## Searching crystals of space group P-4m2 for a chosen elastic constant C13

Which of 14 crystals of space group P-4m2 has an elastic constant C13 of 162.61 GPa, within 4.00 GPa? To find out, we calculate the elastic constant C13 with PET-MAD-S 1.6 in UPET 0.3.1, one candidate at a time. From previous calculations, the candidates have these values of volume per atom:

\begin{tabular}{lr}
\hline
candidate & volume per atom (Å³) \\
\hline
TaW7 & 16.4 \\
AlBAs2 & 18.2 \\
Al4As3P & 22.3 \\
AlIn5As6 & 27.4 \\
AlGaBi2 & 32.3 \\
AlBP2 & 15.8 \\
AlInB2Sb4 & 24.5 \\
RbGaCuAs2 & 26.5 \\
SiGe2Pb & 26.3 \\
ZnCdTe2 & 31.7 \\
InAlN2 & 12.8 \\
AlBN2 & 8.0 \\
In2AsP & 27.0 \\
AlGa3P4 & 20.3 \\
\hline
\end{tabular}

Previous results give us a rule of thumb for crystals of space group P-4m2. When their volume per atom is larger, their elastic constant C13 is mostly lower, and this guides the choice. AlGaBi2 goes first, and its elastic constant C13 comes out at 33.10 GPa. That falls short of the target, which points to a smaller volume per atom. The choice is InAlN2, with a volume per atom of 12.8 Å³, and it comes out at 139.41 GPa. The linear estimate from the last two results is a volume per atom of about 8.5 Å³. That makes AlBN2, with 8.0 Å³, the nearest remaining match, and it gives 164.44 GPa. That matches the target of 162.61 GPa, so this crystal is the one the search was after.